# A search among crystals that contain carbon for a wanted value of mean nearest-neighbour distance

Among 12 crystals that contain carbon, I looked for one with a mean nearest-neighbour distance of 1.9856 Å (within 0.0200 Å), calculating candidates one by one with LDA in SIESTA.

For guidance, the table gives the known mean atomic mass of every candidate.

| candidate | structure | mean atomic mass (u) |
|---|---|---|
| CO | rock salt | 14.00 |
| SiC | P-6m2 | 20.05 |
| NbCrC | P2/m | 52.30 |
| Si3GeC2 | Cmc2_1 | 30.15 |
| NbVBC | R3m | 41.67 |
| SiSnC2 | P-6m2 | 42.70 |
| TaNb3C4 | P-6m2 | 63.46 |
| TaSnPbC | R3m | 129.72 |
| B2CS | R3m | 16.42 |
| TiNbC2 | R-3m | 41.20 |
| Hf2NbMoC4 | Cmm2 | 74.23 |
| Mg2CdC3N6 | C2/m | 23.42 |

Among crystals that contain carbon, a higher mean atomic mass has generally gone together with a larger mean nearest-neighbour distance in earlier results. The selection here is guided accordingly.

For the first candidate, TiNbC2, the mean nearest-neighbour distance comes out as 2.1692 Å. That is too high, so the next candidate should have a lower mean atomic mass: CO, at 14.00 u. It gave 1.9468 Å. A linear estimate from the last two results points to a mean atomic mass near 18.75 u. The closest remaining candidate is SiC, at 20.05 u, which gives 1.8158 Å. This result for SiC runs against the expected trend, so the mean atomic mass cannot be relied on entirely. Since the result is below the target, I chose a crystal with a higher mean atomic mass, namely Si3GeC2 (30.15 u), which gave 1.9809 Å. This is the crystal in question, and the search ends after four runs.